**Picking out one of the films with (11-20) faces by its electron affinity**

Using GPAW with LDA, I went through 10 films with (11-20) faces one at a time to find one with an electron affinity of 1.8 eV, within 0.1 eV. The crystal structures were relaxed with PBEsol beforehand.

The table lists the band gap of each candidate, known from previous calculations.

| candidate | crystal structure | film | band gap (eV) |
|---|---|---|---|
| AlGaAsN(11-20) | P3m1 | 7.1 Å | 0.48 |
| Hg2AsI(11-20) | R3m | 4.5 Å | 2.02 |
| Hg3Te2Se(11-20) | P3m1 | 9.1 Å | 0.56 |
| CaLiGaAs2(11-20) | P3m1 | 6.2 Å | 0.66 |
| TaAgO3(11-20) | R-3c | 5.5 Å | 2.08 |
| GeSn(11-20) | P3m1 | 6.5 Å, H-capped | 0.80 |
| Zn3SeS2(11-20) | P3m1 | 5.8 Å | 2.14 |
| In2SbAs(11-20) | R3m | 6.7 Å | 0.19 |
| MnTe(11-20) | wurtzite | 4.4 Å | 0.28 |
| Na2HCl(11-20) | – | 7 Å, Cl at the surface | 3.21 |

For films with (11-20) faces, previous results show the electron affinity is mostly smaller where the band gap is larger. We use this to pick the next candidate. CaLiGaAs2(11-20) goes first and comes out at 3.9 eV. That's too high, so next is a crystal with a larger band gap: Na2HCl(11-20), at 3.21 eV. It gives 1.8 eV. That is the one. Finished after two runs.